## Search among crystals that contain phosphorus for a given shear modulus

Which of these 15 crystals that contain phosphorus reaches a shear modulus of 31 GPa within 4 GPa? Running them in turn with PET-OMat-S in UPET 0.3.1. Earlier calculations give the formation energy of each candidate. They are listed below.

| candidate | structure | formation energy (eV/atom) |
|---|---|---|
| OsAsP | P2_12_12 | -0.324 |
| Mg4Cd2P2I5Cl | I4/mmm | -0.668 |
| Al3In5Sb6AsP | Pm | -0.147 |
| In3AsP2 | I-4m2 | -0.227 |
| TaNbP2 | Pmm2 | -0.956 |
| Al2Ni3P | R-3m | -0.481 |
| In4SbP3 | P3m1 | -0.157 |
| Mn2CoNiP2 | P2_1/m | -0.619 |
| Ta3Nb3P4N2 | P1 | -0.744 |
| CuPdP | P-62m | -0.184 |
| CuAgP2Se2 | Pmc2_1 | -0.085 |
| Hf5P2CN2 | Cm | -1.226 |
| HfNi4AsP | Cmmm | -0.632 |
| Ga2SbAsP2 | Imm2 | -0.085 |
| B5P4N | Cm | -0.359 |

For crystals that contain phosphorus, a higher formation energy mostly goes with a lower shear modulus. That is from earlier results. We use it to pick the next candidate.

Started with Al2Ni3P. Got 57 GPa. Too high. Next comes In3AsP2, whose formation energy is higher at -0.227 eV/atom. Its result is 29 GPa. That matches the target of 31 GPa. This is the crystal we looked for.